**Formation energy of crystals of space group C2/m that contain nitrogen: search for a target value**

This search looked among 10 crystals of space group C2/m that contain nitrogen for one with a formation energy of -0.947 eV/atom, within 0.040 eV/atom, calculating one candidate after another with PBEsol in CP2K. The table below lists the volume per atom of each candidate, taken from earlier calculations.

\begin{tabular}{lr}
\hline
candidate & volume per atom (Å³) \\
\hline
Sc2AlN3 & 10.335 \\
Sc2GaN3 & 10.685 \\
Y2Sc3N5 & 12.545 \\
Ta6CN2 & 13.288 \\
TaSN & 18.542 \\
Sc2InN3 & 11.739 \\
TiNb4N5 & 10.404 \\
Hf6Al2CN & 16.748 \\
Sc3Al2N5 & 10.195 \\
YSc4N5 & 11.872 \\
\hline
\end{tabular}

Previous results for crystals of space group C2/m that contain nitrogen indicated that the formation energy mostly rose with the volume per atom, those with a larger volume per atom having a higher formation energy. The search followed this.

First, Sc2AlN3 was calculated: -1.836 eV/atom. This was too low, so a crystal with a larger volume per atom came next: Hf6Al2CN, whose volume per atom was 16.748 Å³. It gave -0.889 eV/atom. Too high, so the search moved to a smaller volume per atom, choosing Ta6CN2 at 13.288 Å³. It gave -0.941 eV/atom. That result was within the tolerance, and the search among the crystals ended with this one.